Here is how I looked for the strain along [001] under uniaxial stress that brings the density of C (diamond) to 3.516 g/cm³, within 0.004 g/cm³. All runs used vdW-DF-cx in SIESTA. Only -3, -2, -1 and 0 % are available as settings for these runs.

I started at 0 %, which gave 3.489 g/cm³.

With the current value too low, and given that stretching a crystal usually lowers its density, the sensible next step was −1 %. It produced 3.516 g/cm³. This lands close enough to the target of 3.516 g/cm³, and the search ended after two runs.